This section looks for a crystal among 13 films with (010) faces whose electron affinity is 2.5 eV, within 0.2 eV. Candidates are calculated one after another with WC in SIESTA. Earlier calculations give the band gap for every candidate, as listed here.

| candidate | crystal structure | film | band gap (eV) |
|---|---|---|---|
| Cd4PbS5(010) | C2/m | 7.8 Å | 0.816 |
| La3B3S2O7(010) | – | 8 Å, S at the surface | 2.025 |
| Al3As2P(010) | Imm2 | 11.9 Å | 1.043 |
| SnSiO4(010) | Cmmm | 12.9 Å | 1.160 |
| LiAg2Br3(010) | Cmmm | 8.4 Å | 1.128 |
| LaBO3(010) | – | 8 Å, O at the surface | 3.801 |
| Ta3N5(010) | Cmcm | 10.2 Å | 1.304 |
| La3B3Se2O7(010) | – | 8 Å, Se at the surface | 1.644 |
| PbCO3(010) | Pnma | 7.7 Å | 3.330 |
| KNa2Cl3(010) | Immm | 14.8 Å | 5.148 |
| YScO3(010) | P2_1/m | 5.6 Å | 3.417 |
| CaO2(010) | C2/c | 5.3 Å | 1.882 |
| Sn2Sb2Se5(010) | Cm | 11.8 Å | 0.665 |

Among films with (010) faces, a larger band gap has mostly gone with a smaller electron affinity in earlier results, and the search uses this as a guide.

A first calculation for Ta3N5(010) yields an electron affinity of 4.7 eV. That is too high, so a crystal with a larger band gap comes next: PbCO3(010), with 3.330 eV. It gives 3.3 eV. Since the value is above the target, a candidate with a larger band gap is chosen: LaBO3(010), at 3.801 eV. Its result is 2.4 eV. That makes it the crystal sought, and the search stops after three runs.